We have 13 crystals that contain oxygen, and we want to find one with a transverse speed of sound of 2.11 km/s, within 0.08 km/s. The transverse speed of sound is calculated with SevenNet-0 in SevenNet 0.13.0, one candidate at a time. The table below lists the mean atomic mass of each candidate, which is already known:

```
candidate	structure	mean atomic mass (u)
InAuO3	C2/c	72
BaNaNb2O6	P4/mmm	44
SrLa2SnO6	P2_1/c	58
Sr2ZrRuO6	C2/m	46
LuScTaNbO8	P2	52
GaBi3O6	R3	79
Sr2ScNbO6	P4/mmm	41
Mg2SiGeO6	R3	25
Li8GePbO8	Amm2	26
Ba2NaRuO6	Fm-3m	49
LuYSc2O6	R3	45
Mg2Al3InO8	Cm	27
HfSiO4	F-43m	45
```

Let us use what is already known about crystals that contain oxygen. For these crystals, earlier results show that a higher mean atomic mass mostly comes with a lower transverse speed of sound, and this helps us decide which candidate to try.

The first candidate is Mg2Al3InO8. Its transverse speed of sound comes out as 3.95 km/s. Since the value exceeds the target, the next candidate should have a higher mean atomic mass. The calculation for SrLa2SnO6, whose mean atomic mass is 58 u, gives 2.59 km/s. If we draw a straight line through the last two results, it reaches the target at a mean atomic mass of roughly 69 u. The closest remaining candidate is InAuO3 (72 u), which gives 1.96 km/s. Here the search stops without a result. If we follow the rule that guided it and look at the values gathered so far, the mean atomic mass we are after should be between 58 u and 72 u. No untried candidate sits inside those bounds. Of all the crystals we computed in three runs, InAuO3 came closest, with a value of 1.96 km/s.